The goal is to find the share of Te replaced by Se at which the lattice parameter c of Li2YSbTe4 (P2/m) comes to 7.3366 Å, give or take 0.0400 Å. The tool for this is PET-OMAD-S, run in UPET 0.3.1. The calculations could be run only at 0, 25, 50, 75 and 100 %.

The first run, at 75 %, gives 7.1302 Å. Too low, then. One point alone does not reveal the direction, so the next run is at 25 %. It returns 7.4058 Å. The runs at 25 % and 75 % bracket the target. A run at 50 %, in between, gives 7.2157 Å. The two neighbouring settings 25 % and 50 % enclose the target of 7.3366 Å. Yet neither result lands within the tolerance. There is no setting in between to try. The best available is 25 %, at 7.4058 Å. A linear estimate places the target near 34 %.